# Screening crystals that contain tungsten by volume per atom

Which of 12 crystals that contain tungsten has a volume per atom of 16.63 Å³, within 0.20 Å³? The volume per atom is calculated for one candidate at a time, with PBE in SIESTA 5.4.2.

Each candidate comes with a known mean atomic mass:

\begin{tabular}{lr}
\hline
candidate & mean atomic mass (u) \\
\hline
AgW (CsCl type) & 145.9 \\
Zr2Ta2ReW (C2/m) & 152.4 \\
Cr2WMoN4 (P3m1) & 55.0 \\
WN (WC type) & 98.9 \\
WSO6 (P4/mmm) & 39.0 \\
VW2MoSi8 (P-1) & 61.6 \\
HfTiW2O8 (Cmmm) & 60.2 \\
WMo (CsCl type) & 139.9 \\
Ta5Nb2WC6 (Pm) & 96.2 \\
NiWGe (P4/nmm) & 105.1 \\
WP (WC type) & 107.4 \\
TaNbWSi6 (I4mm) & 69.6 \\
\hline
\end{tabular}

The choice is guided by earlier results. In crystals that contain tungsten, a higher mean atomic mass mostly comes with a larger volume per atom. The search begins with WSO6. It gives 12.73 Å³. Below target, so the search turns to a higher mean atomic mass. WN has 98.9 u and gives 10.41 Å³. For WN, the value went the wrong way. So mean atomic mass alone does not decide the result. We continue. To bring the value up, I picked Zr2Ta2ReW, with a higher mean atomic mass (152.4 u), and got 19.27 Å³. A straight line through the last two results puts the target at a mean atomic mass of about 136.5 u. Of those left, WMo comes nearest, at 139.9 u. It gives 16.01 Å³. Next comes a linear estimate: a mean atomic mass of about 142.3 u. That points to AgW, whose mean atomic mass is 145.9 u. It gives 16.66 Å³. This is within the tolerance. It is the crystal we were looking for.